### Matching a target Fermi velocity within a set of crystals of space group P-6m2

Target: a Fermi velocity of 2.63 ×10⁵ m/s, within 0.10 ×10⁵ m/s, among 9 crystals of space group P-6m2. Candidates are calculated one at a time with SCAN in VASP. The table below lists the volume per atom of every candidate, taken from earlier calculations.

<table>
<tr><th>candidate</th><th>volume per atom (Å³)</th></tr>
<tr><td>TaRuN2</td><td>10.5</td></tr>
<tr><td>InPS2</td><td>20.3</td></tr>
<tr><td>Li2CdSn</td><td>20.8</td></tr>
<tr><td>Co3Pd</td><td>11.8</td></tr>
<tr><td>ZnCdAsCl</td><td>24.5</td></tr>
<tr><td>TiWSi2</td><td>14.7</td></tr>
<tr><td>Ta2CN</td><td>11.0</td></tr>
<tr><td>NiRu2Mo</td><td>13.2</td></tr>
<tr><td>InAgPCl</td><td>25.3</td></tr>
</table>

Earlier results for crystals of space group P-6m2 show that those with a larger volume per atom mostly have a higher Fermi velocity. This guides the choice of candidates. The search begins with InAgPCl, which gives 5.56 ×10⁵ m/s. Too high. Next is TiWSi2, with the smaller volume per atom of 14.7 Å³, giving 4.77 ×10⁵ m/s. Above target. TaRuN2, whose volume per atom is smaller at 10.5 Å³, gives 2.65 ×10⁵ m/s. This crystal satisfies the search for 2.63 ×10⁵ m/s. Total: three runs.